The aim is to find the pressure at which CuAgO4 (Amm2) has a lattice parameter a of 4.21 Å to within 0.01 Å, using PBE in SIESTA 5.4.2. We can carry out calculations at 0, 2.5, 5 and 7.5 GPa, and at no other settings.

The run at 0 GPa comes out at 4.27 Å. The current value is too high. As pressure usually shortens the lattice parameters, 2.5 GPa is the sensible next step, and it gives 4.21 Å. Close enough to 4.21 Å, so the search is complete.